Among 9 crystals that contain selenium, one with a maximum zone-centre phonon frequency without LO shift of 221.37 cm⁻¹, within 0.60 cm⁻¹, is sought. The maximum zone-centre phonon frequency without LO shift is obtained with bond-order in LAMMPS, one candidate per run. Earlier calculations provide the mean nearest-neighbour distance of all candidates. They are collected in the table below.

| candidate | structure | mean nearest-neighbour distance (Å) |
|---|---|---|
| Cd3TeSe2 | P3m1 | 2.641 |
| Cd5Te4Se | R3m | 2.744 |
| Cd3TeSe2 | Cmc2_1 | 2.649 |
| Cd6TeSe5 | R3 | 2.629 |
| CdSe | wurtzite | 2.617 |
| Cd2TeSe | P-4m2 | 2.675 |
| Cd6TeSe5 | Cm | 2.627 |
| Cd2TeSe | P3m1 | 2.663 |
| Cd3Te2Se | P3m1 | 2.706 |

The candidates are crystals that contain selenium. For such crystals that contain selenium, earlier results link a larger mean nearest-neighbour distance with a lower maximum zone-centre phonon frequency without LO shift in most cases. The choice relies on this link.

Starting with CdSe, the result is 227.76 cm⁻¹.

Above target. Next is Cd3TeSe2 (Cmc2_1), chosen for its larger mean nearest-neighbour distance (2.649 Å), with the result 222.54 cm⁻¹.

Joining the two most recent results by a straight line indicates a mean nearest-neighbour distance of about 2.656 Å. Among those left, Cd2TeSe (P3m1) (2.663 Å) lies nearest and gives 214.77 cm⁻¹.

The search ends without a match. Judging from the results so far and the rule guiding the search, the wanted crystal should have a mean nearest-neighbour distance between 2.649 Å and 2.663 Å, but none of the remaining candidates falls in that range. The closest result was that of Cd3TeSe2 (Cmc2_1), at 222.54 cm⁻¹.